Selecting one of the crystals of space group P4/mmm by its formation energy

A formation energy of -3.37 eV/atom, within 0.10 eV/atom, is sought among 13 crystals of space group P4/mmm. Candidates are calculated one after another with r2SCAN in VASP 6.6.1.

The following table shows the mean nearest-neighbour distance for each candidate, taken from earlier calculations.

```
candidate  mean nearest-neighbour distance (Å)
Sc2TiAlO6                                1.993
KHf2BiS6                                 2.647
HfW                                      2.817
BaSrPb2O6                                2.302
Mg2ZnGeO4                                2.190
HgZnTe2                                  2.944
IrRuSi2                                  2.551
HfAlCo2                                  2.579
Nb2CuRu                                  2.724
InAg2Au                                  2.900
Al3Co2Ru                                 2.487
TaNbGa6                                  2.680
Ba2ScNbO6                                2.173
```

In crystals of space group P4/mmm, the mean nearest-neighbour distance and the formation energy mostly rise together, as earlier results show. Those with a larger mean nearest-neighbour distance thus tend to have a higher formation energy. This guided the search. The first candidate is InAg2Au. Its formation energy is -0.11 eV/atom. The value is too high. The search moves to a smaller mean nearest-neighbour distance. Ba2ScNbO6, with 2.173 Å, gives -3.41 eV/atom. The search ends with Ba2ScNbO6. Its value of -3.41 eV/atom meets the target.